### Target band gap of KLaTe2 (R-3m): scan over share of La replaced by Y

The task was to find the share of La replaced by Y at which the band gap of KLaTe2 (R-3m) reached 1.969 eV, within 0.010 eV. This was answered with calculations using HSEsol in VASP. The crystal structures had been relaxed beforehand with PBEsol. Runs were limited to 0, 33.3, 66.7 and 100 %, and the answer was sought among these settings only.

At 33.3 %, the first calculation gave 2.059 eV. The value was above the target. Since a single run gave no direction, we tried 100 % next, which gave 1.875 eV. The last two runs, joined by a straight line, pointed to about 66 %. The next run was therefore made at 66.7 %, the nearest available setting, and gave 1.971 eV. This was within the tolerance, and the search ended there.